Target mean nearest-neighbour distance in crystals of three elements

Task: find which of 11 crystals of three elements has a mean nearest-neighbour distance of 2.6822 Å, within 0.0300 Å. Mean nearest-neighbour distance calculated one candidate at a time with PET-OMat-S in UPET.

Table of candidates with mean atomic mass, known in advance:

```
candidate  structure  mean atomic mass (u)
LiIO3           P6_3                  36.4
YMn2Sb2        P-3m1                  88.5
FeCo2Sn      Heusler                  73.1
YFe2Si2       I4/mmm                  51.4
Mn3TeO6          R-3                  38.8
Cr3Fe3Pb2      P-6m2                  92.2
Sr3Ti2O7      I4/mmm                  39.2
Ca4SiGe7         R3m                  58.1
CoNiMo2       P4/mmm                  77.4
SrWO4         I4_1/a                  55.9
NbRuN2         P-6m2                  55.5
```

Earlier results for crystals of three elements show that a higher mean atomic mass mostly goes with a larger mean nearest-neighbour distance. This guides the choice of candidates here.

First candidate: Mn3TeO6. Mean nearest-neighbour distance: 2.0168 Å. This is too low, so the next candidate has a higher mean atomic mass: YMn2Sb2, with 88.5 u. It gives 2.7856 Å. Linear estimate: mean atomic mass about 81.8 u. Closest remaining candidate CoNiMo2 (77.4 u): 2.5550 Å. After three runs, the search ends here. Judging by the results to date and the rule used to choose candidates, the mean atomic mass of the wanted crystal should lie between 77.4 u and 88.5 u, but no remaining candidate has a mean atomic mass in that interval. The nearest was YMn2Sb2, with 2.7856 Å.